Among 13 crystals of space group I4/mmm, a crystal with a maximum zone-centre phonon frequency without LO shift of 531 cm⁻¹, within 30 cm⁻¹, was sought. Candidates were calculated one after another using r2SCAN+rVV10 in the unnamed code. For each candidate, volume per atom was available from earlier calculations and is shown here.

```
candidate,volume per atom (Å³)
SrO2,13.711
LiMg2P2,19.648
Ca4P2O,21.415
TaNbAl2Pb4O12,12.128
PdBi2,24.580
CaSe2,26.397
Ti2Se2C,19.442
LiCd2P2,20.729
Ti2CS2,17.716
Ca4Bi2O,26.089
CdBi2,28.183
Zr2Pb3O7,15.005
Ca4Sb2O,25.229
```

Candidates were picked using a trend seen in earlier results for crystals of space group I4/mmm, where those with a larger volume per atom mostly showed a lower maximum zone-centre phonon frequency without LO shift.

1. For the first candidate, LiCd2P2, the calculated maximum zone-centre phonon frequency without LO shift was 242 cm⁻¹.
2. To bring the value up toward the target, SrO2 was taken next for its smaller volume per atom of 13.711 Å³. The result was 935 cm⁻¹.
3. A straight line through the last two results gave about 17.802 Å³ for the volume per atom at the target. The candidate left closest to this was Ti2CS2, at 17.716 Å³, and it gave 569 cm⁻¹.
4. A straight line through the last two results put the target at a volume per atom of about 18.132 Å³. Of the remaining candidates, Ti2Se2C came nearest, with 19.442 Å³, and it gave 535 cm⁻¹.

This crystal was within the tolerance of the target, and the search ended after four runs.